Finding the right pressure for a target minimum direct gap in KLuS2 (R-3m)

At which pressure does the minimum direct gap of KLuS2 (R-3m) come to 3.15 eV, within 0.01 eV? I tried to answer this with PBE calculations in FLEUR. I could only run the calculations at 0, 0.5, 1 and 2 GPa, so the answer has to come from those settings.

At 2 GPa, the result is 3.08 eV. Because I had started at an extreme setting and fallen short, there was only one direction left to go. I moved to 0.5 GPa and obtained 3.16 eV. That is close enough to the target of 3.15 eV, so the search ends after two runs. By interpolation between the runs, 3.15 eV itself lies at about 0.688 GPa.